The bulk modulus of crystals that contain bismuth: a targeted search

This protocol describes a search through 12 crystals that contain bismuth for a bulk modulus of 114.0 GPa, within 4.0 GPa. The candidates are calculated one by one with the unnamed plane-wave code at the PBEsol level. Earlier calculations already give the mean nearest-neighbour distance for every candidate. These values are collected in the following table.

```
candidate	structure	mean nearest-neighbour distance (Å)
Li2NbBiO6	R-3	1.9700
CdBi2O6	Pmn2_1	2.1206
Bi4TeSeO4	Cmmm	2.5263
Sr2Ca2Bi2O	Imm2	2.7748
ScGeBiTe4	Cmme	2.9263
In2Ag3BiO6	C2/m	2.1039
SrVBi2	I4/mmm	3.0763
Sc2BiSbS4	C2	2.5715
Ga4In4BiSb3As4	R3m	2.5525
Y3BiSe2O4	Amm2	2.4168
LaAl2BiO6	P-3m1	1.9610
Bi2Se3	P-3m1	2.8892
```

For crystals that contain bismuth, earlier results indicate that the bulk modulus is mostly lower when the mean nearest-neighbour distance is larger. The next candidate is chosen with this in mind.

For Ga4In4BiSb3As4, the first candidate, the bulk modulus is 52.0 GPa. That is too low, so a crystal with a smaller mean nearest-neighbour distance is next: LaAl2BiO6, with a mean nearest-neighbour distance of 1.9610 Å. It gives 159.3 GPa. The last two results, on a straight line, point to a mean nearest-neighbour distance of roughly 2.2107 Å. Among those left, CdBi2O6 is closest (2.1206 Å). Result: 94.5 GPa. Linear estimate from the last two points: a mean nearest-neighbour distance of about 2.0726 Å. The closest remaining candidate is In2Ag3BiO6, at 2.1039 Å, and it yields 113.9 GPa. That meets the target of 114.0 GPa, so the search stops with this crystal.